Which of the crystals that contain tantalum has the volume per atom we want

Here there are 12 crystals that contain tantalum, and the goal is the one whose volume per atom comes to 12.93 Å³, within 0.20 Å³. Each candidate is calculated separately with SevenNet-l3i5, using SevenNet. The table below gives the mean atomic mass, which we already have for each candidate.

| candidate | mean atomic mass (u) |
|---|---|
| Ti2TaNbAl8Ni4 (Fmm2) | 51.3 |
| TaNbW5Mo (R3m) | 161.1 |
| TaNbO5 (Pmn2_1) | 50.6 |
| Ta5AlSiC3 (R3m) | 99.6 |
| Li2TaPO6 (P4/m) | 32.2 |
| CaNdTaZnO6 (F-43m) | 52.7 |
| TaNbP2 (Pc) | 84.0 |
| TaNb2N3 (P-6m2) | 68.1 |
| Ta3Co2Mo (Fmm2) | 126.1 |
| Zr4Ta3VC4N4 (P3m1) | 66.4 |
| Li2TaNbO6 (P4/m) | 38.4 |
| Sc2TaNbO8 (C2) | 41.0 |

We lean on earlier results for crystals that contain tantalum here, which show that those with a higher mean atomic mass mostly also have a larger volume per atom. First up is Ta3Co2Mo, which gives 15.19 Å³. The value lies above the target. A crystal with a lower mean atomic mass should help, so TaNbP2 (84.0 u) is next, giving 16.03 Å³. For TaNbP2 the rule of thumb fails, and the result drifts away from the target. So the mean atomic mass isn't everything, and we carry on. We're above the target, so we pick Li2TaPO6, whose mean atomic mass of 32.2 u is lower. That gives 9.71 Å³. Following a straight line through the last two results lands at a mean atomic mass near 58.6 u. CaNdTaZnO6, at 52.7 u, is the nearest remaining match, and it gives 12.82 Å³. With that result, close to 12.93 Å³, this crystal is the one the search was looking for.